Among 11 films that contain germanium, one with a work function of 3.72 eV, within 0.05 eV, is sought. Calculations use PBEsol in the unnamed plane-wave code, one candidate per run.

The candidates and their mean nearest-neighbour distances, from earlier calculations:

| candidate | crystal structure | film | mean nearest-neighbour distance (Å) |
|---|---|---|---|
| Si13Ge2C5(11-20) | – | 8 Å, Ge at the surface | 2.0023 |
| NiGe(001) | – | 9 Å, Ge at the surface | 2.3317 |
| LiFe6Ge4(0001) | R-3m | 12.7 Å | 2.4295 |
| HfCo4Ge6(001) | I-42m | 4.3 Å | 2.3820 |
| NiPdGe(001) | P4/nmm | 18.6 Å | 2.4052 |
| W2SiGe(11-20) | P-6m2 | 6.3 Å | 2.5026 |
| IrGeP(110) | Pmn2_1 | 10.1 Å | 2.3227 |
| CoGe(100) | – | 11 Å, Co at the surface | 2.3409 |
| BaPdSiGe2(100) | I4mm | 9.0 Å | 2.6499 |
| Li4MgHg2Ge(11-20) | R3m | 9.1 Å | 2.6965 |
| MoSiGe(110) | I4mm | 6.9 Å | 2.5628 |

For films that contain germanium, earlier results link a larger mean nearest-neighbour distance to a smaller work function in most cases. This trend guides which candidate comes next.

First run: W2SiGe(11-20), giving 4.46 eV. Li4MgHg2Ge(11-20) follows, chosen for its larger mean nearest-neighbour distance of 2.6965 Å. Result: 3.66 eV. A straight line through the last two results puts the target at a mean nearest-neighbour distance of about 2.6820 Å. Closest among those left is BaPdSiGe2(100) (2.6499 Å), which gives 3.72 eV. This is close enough to 3.72 eV. The crystal sought has been found after three runs.